Sought here is the pressure at which Si3GeO8 (C2) attains a lattice parameter c of 6.18 Å, within 0.04 Å, as calculated with SevenNet-l3i5 in SevenNet 0.13.0. For this search, the permitted settings are 0, 4, 8, 12 and 16 GPa and no others.

A first run at 0 GPa results in 7.13 Å.
So far the value is too high. Since pressure usually shortens the lattice parameters, the next setting lies on the side that corrects this, and 4 GPa gives 6.62 Å.
A straight line through the last two runs reaches the target at about 7.5 GPa. The nearest available setting is 8 GPa, which gives 6.36 Å.
According to a straight line through the last two runs, about 10.8 GPa should meet the target. The run at 12 GPa, the closest setting, gives 6.20 Å.
That is close enough to 6.18 Å, so the search stops after four runs.